## Solution: choosing the strain along the line at right angles to a shortest lattice vector under uniaxial stress that gives Ga4SeS3 (single layer) its wanted band gap

Using HSE06@PBE in GPAW, runs at several settings of strain along the line at right angles to a shortest lattice vector under uniaxial stress are made until the band gap of Ga4SeS3 (single layer) lies within 0.01 eV of 2.96 eV. All structures come from an earlier relaxation with r2SCAN, a different method. Results can be obtained for -1.6, -0.8, 0, +0.8 and +1.6 %, and for no other settings.

The first run, at 0 %, gives 3.12 eV.

Too high so far. A second run at -0.8 %, needed to see the direction, gives 3.19 eV.

By a linear estimate from the last two runs, the target lies near +1.83 %. The closest setting available, +1.6 %, gives 2.96 eV.

This is within the tolerance, so the search ends here.